Mean nearest-neighbour distance of crystals that contain tantalum: selection of a candidate

The aim is to find which of 16 crystals that contain tantalum has a mean nearest-neighbour distance of 1.809 Å, within 0.030 Å. The mean nearest-neighbour distance is calculated for one candidate at a time with PBEsol in GPAW 26.7.0.

Each candidate is listed below with its known mean atomic mass.

| candidate | structure | mean atomic mass (u) |
|---|---|---|
| Ti2TaC3 | P-6m2 | 52 |
| TaV2 | cubic Laves | 94 |
| TaMo2 | P-3m1 | 124 |
| TaVSi4 | Amm2 | 57 |
| TaNb3Se6 | Pm | 93 |
| Ta8N5 | P4/mmm | 117 |
| TaNbC2 | Imm2 | 74 |
| TaW7 | C2/m | 183 |
| TaVAl2O8 | Cm | 34 |
| TiTaGe2 | Immm | 94 |
| TaRuO4 | Cmmm | 58 |
| ZrTa2Si3 | P-3m1 | 90 |
| TaNbMo2 | Imm2 | 116 |
| Ta3Ag | Pm-3n | 163 |
| ScTaSn2O6 | Fm-3m | 56 |
| TaSiSnC | Pmn2_1 | 85 |

For crystals that contain tantalum, earlier results indicate that the mean nearest-neighbour distance is mostly larger when the mean atomic mass is higher. This rule guided the next choice. For the first candidate, TaNb3Se6, the result is 2.561 Å. Because the result is too high, TaVAl2O8 is calculated next, as its mean atomic mass of 34 u is lower. It gives 1.807 Å. The search ends here, as this crystal fits the target. In total, two runs were made.